### Screening of films with (11-20) faces for a target maximum atomic spin moment

A maximum atomic spin moment of 2.209 μB, within 0.050 μB, is the target for a search among 8 films with (11-20) faces. Each candidate is calculated in turn with PW91 in SIESTA. The crystal structures had been relaxed beforehand with PBEsol. Earlier calculations give the density of states near the Fermi level of every candidate, as listed in the following table.

```
candidate	crystal structure	film	DOS within 0.2 eV of the Fermi level (states/eV per atom)
FeMo2(11-20)	CdI2 type	10.9 Å	0.805
MnPdTe2(11-20)	P-3m1	6.2 Å	0.519
Co3Ni3Pd2Pt(11-20)	–	8 Å, Pt at the surface	1.218
Fe2Ni2AsP(11-20)	R-3m	5.6 Å	0.848
Fe2TeSe(11-20)	P-6m2	3.9 Å	1.420
InCo3Ni3Pd2(11-20)	–	8 Å, In at the surface	1.218
FeCo3Ni3Pd2(11-20)	–	8 Å, Fe at the surface	1.141
CoNiPd(11-20)	–	8 Å, Pd at the surface	1.157
```

Earlier results for films with (11-20) faces show that those with a higher density of states near the Fermi level mostly have a smaller maximum atomic spin moment. For films with (11-20) faces, this is used to guide the choice. The search starts with FeCo3Ni3Pd2(11-20), which gives 3.307 μB. A higher density of states near the Fermi level is sought because the last value is too high. The candidate Fe2TeSe(11-20) (1.420 states/eV per atom) is taken and gives 2.179 μB. This result is close enough to 2.209 μB, and the crystal is taken as the one sought. In total, two runs were made.